The Debye temperature of 13 crystals of space group Cm is computed candidate by candidate at the MACE-MPA-0 level in MACE until a value of 181.81 K within 20.00 K is obtained. Values of the mean nearest-neighbour distance from earlier calculations are given below for all candidates.

```
candidate      mean nearest-neighbour distance (Å)
GeB4                                         1.787
Ni7PdSi8                                     2.298
Al5InAs5P                                    2.464
Zr4Hf2C3N3                                   2.284
MgZn2HgO4                                    2.033
TaV2N3                                       2.055
Zr2Ti2SeS7                                   2.465
ZrHf4Ti3O4                                   2.207
Sc2GeSnO7                                    1.893
GaIn3Sb4                                     2.775
Zn2Al3InO8                                   1.928
Ge2Sn2Te3Se                                  2.884
Al2Ga2InAs2P3                                2.419
```

Among crystals of space group Cm, a lower Debye temperature has mostly been found together with a larger mean nearest-neighbour distance in earlier work. The selection is guided accordingly.

The search begins with Sc2GeSnO7, for which a Debye temperature of 440.81 K is calculated. Since this result is too high, a crystal with a larger mean nearest-neighbour distance is selected next: Al2Ga2InAs2P3, with 2.419 Å, which gives 360.39 K. A larger mean nearest-neighbour distance is sought next because the value is too high, and Ge2Sn2Te3Se, with a mean nearest-neighbour distance of 2.884 Å, gives 157.76 K. A straight line through the last two results places the target at a mean nearest-neighbour distance of about 2.829 Å. Of the remaining candidates, GaIn3Sb4 (2.775 Å) lies closest and gives 194.89 K. The target of 181.81 K is thus met by this crystal, and no further candidates were examined.